Calculations with PET-OMat-S in UPET are used to determine the biaxial strain in the (0001) plane at which WC (WC type) reaches a density of 15.262 g/cm³, allowing a deviation of 0.020 g/cm³. Calculations are available only at -1, -0.5, 0, +0.5 and +1 %, so the answer can be given only in terms of these settings.

At 0 %, the initial run produces 15.379 g/cm³. The value obtained so far is too high, and since stretching a crystal usually lowers its density, the next run was placed at +1 %, which gave 15.131 g/cm³. The last two runs, joined by a straight line, suggest that the target lies at about +0.47 %. The next run therefore uses +0.5 %, the nearest setting available, and gives 15.255 g/cm³. This lies within the tolerance of the target, and the search therefore ends here.